# Finding the thickness of a film with (10-10) faces that gives AlN (P6_3/mmc) a chosen electron affinity

We searched for the thickness of a film with (10-10) faces that gave AlN (P6_3/mmc) an electron affinity of 2.945 eV, within 0.020 eV. The calculations used HSE06@PBE in GPAW. Before these calculations, the structures were relaxed with PBE. Runs were possible only at 5.7, 8.6, 11.5 and 14.3 Å.

A first run at 8.6 Å came out at 2.705 eV.

The value lay below the target. One run could not tell us which way to move. At 11.5 Å, we got 2.598 eV.

That moved away from the target. So the next run was at 5.7 Å, on the other side. It gave 2.938 eV.

That met the tolerance. The search was over after three runs.